**Search over strain along [100] under uniaxial stress for a chosen mean nearest-neighbour distance in Ti3MoSi3Ge (Pmm2)**

At which strain along [100] under uniaxial stress does the mean nearest-neighbour distance of Ti3MoSi3Ge (Pmm2) come to 2.568 Å, within 0.001 Å? Calculations with r2SCAN in VASP are used to answer this. Calculations are available only at the following settings: -3, -2, -1 and 0 %.

At -3 %, the first run yields 2.580 Å. The first run was made at a setting at one end of the range, and its value was too high, so only settings on one side remain. The next run therefore uses -2 %, which gives 2.574 Å. A straight line through the last two runs reaches the target at about -1.0 %. The nearest available setting is -1 %, which gives 2.568 Å. This value is acceptable, being within the tolerance, and the search concludes with three runs in all.